I searched 10 crystals of two elements for a Debye temperature of 557.43 K, with a tolerance of 10.00 K, calculating one candidate at a time with PET-OMAD-S in UPET 0.3.1. The table below lists the mean nearest-neighbour distance of every candidate, as known from earlier calculations.

```
candidate   structure  mean nearest-neighbour distance (Å)
Al2S3            R-3c                                 2.38
PtIr           P4/mmm                                 2.74
CdS         rock salt                                 2.70
WPb2           P6_222                                 2.97
CuIr3      Cu3Au type                                 2.68
LuPd3      Cu3Au type                                 2.84
Au2Se           Pn-3m                                 2.38
Ge3N4          P6_3/m                                 1.84
Li7Zn           P-6m2                                 2.85
NiB              Pnma                                 1.94
```

For crystals of two elements, earlier results show that those with a larger mean nearest-neighbour distance mostly have a lower Debye temperature, so I used that to guide the choice. The first run, on LuPd3, gives 314.44 K. The value is too low, so Al2S3 is tried next for its smaller mean nearest-neighbour distance of 2.38 Å. It gives 549.53 K. This crystal is the one I was searching for.